### Matching a required Young's modulus within crystals of space group Imm2

Which of 9 crystals of space group Imm2 has a Young's modulus of 232.72 GPa, within 8.00 GPa? Young's modulus is calculated for one candidate at a time with PBEsol in VASP. The table lists the volume per atom of every candidate, taken from earlier calculations.

```
candidate    volume per atom (Å³)
Ta2AsP                     16.263
TiWAs2                     16.076
AlIn2As3                   26.272
Zn2BeSe2S                  19.451
AlIn2P3                    23.570
Al2Ga3As2P3                21.218
AlIn2Sb3                   32.706
B5SbAs2P2                  13.553
Al3Sb2As                   27.051
```

Earlier results for crystals of space group Imm2 show that those with a larger volume per atom mostly have a lower Young's modulus. This guides the choice of candidates.

AlIn2Sb3 is calculated first. Result: 59.98 GPa. Since the value is below the target, Al2Ga3As2P3 is chosen for its smaller volume per atom (21.218 Å³). Result: 116.47 GPa. Below target. A candidate with a smaller volume per atom is taken: B5SbAs2P2, volume per atom = 13.553 Å³, giving 291.61 GPa. Linear estimate from the last two results: volume per atom ≈ 16.130 Å³. Nearest remaining candidate: TiWAs2 (16.076 Å³), result 234.14 GPa. With 234.14 GPa, TiWAs2 meets the target of 232.72 GPa after four runs.